The task: find, among 13 crystals with the antifluorite structure, a crystal whose Grüneisen parameter comes within 0.03 of 1.23. Quantum ESPRESSO computes one candidate after the other with PBEsol.

From earlier calculations, the formation energy of each candidate is known. The values are as follows.

| candidate | formation energy (eV/atom) |
|---|---|
| In2Au | -0.2519 |
| Ga2Pt | -0.5786 |
| Mg2Ge | -0.2846 |
| Pd2Si | -0.6581 |
| Li2S | -1.3666 |
| Ca2Pb | -0.5472 |
| K2S | -1.0855 |
| Hg2Ge | 0.1553 |
| In2Pd | -0.4167 |
| Al2Au | -0.4479 |
| Ga2Au | -0.2500 |
| Na2Te | -0.8949 |
| Ga2Pd | -0.4519 |

For crystals with the antifluorite structure, earlier results link the two properties: where the formation energy is higher, the Grüneisen parameter is mostly larger too. That pattern steers the search.

The search starts with In2Au. Its Grüneisen parameter is 2.05. To bring the value down, we try Li2S, with a formation energy of -1.3666 eV/atom, which is lower. It returns 1.22. This crystal fits the target, and the search finishes after two runs.